### Crystals that contain tungsten: a search on mean nearest-neighbour distance

We look for a crystal among 13 crystals that contain tungsten with a mean nearest-neighbour distance of 1.8944 Å. A deviation of up to 0.0300 Å is accepted. Each candidate is calculated separately with the unnamed plane-wave code at the PBEsol level.

The mean atomic mass is already known for every candidate. It is listed below.

\begin{tabular}{lrr}
\hline
candidate & structure & mean atomic mass (u) \\
\hline
Hf2TaWO8 & Cmm2 & 70.8 \\
TaWC2 & Pmm2 & 97.2 \\
W3Mo & P2/m & 161.9 \\
NaInW2O8 & P2/c & 52.8 \\
WMoSi4 & P4/mmm & 65.4 \\
ZrWTe2Se2 & P2/m & 114.7 \\
AlRu2W & Heusler & 103.2 \\
Ta2NbWO8 & Imm2 & 63.9 \\
NbW2CN2 & Cm & 83.4 \\
Ti2InW & P4/mmm & 98.6 \\
W2C & CdI2 type & 126.6 \\
TiAlIrW & F-43m & 112.7 \\
WSiC2 & Cm & 59.0 \\
\hline
\end{tabular}

We pick candidates using earlier results for crystals that contain tungsten. In that group, mean atomic masses and mean nearest-neighbour distances mostly rise together.

Candidate 1 is AlRu2W. It gives 2.6280 Å.

This is too high. So we pick a crystal with a lower mean atomic mass: NaInW2O8, at 52.8 u. It gives 1.8972 Å.

The target is met by NaInW2O8, which gives 1.8972 Å, after two runs.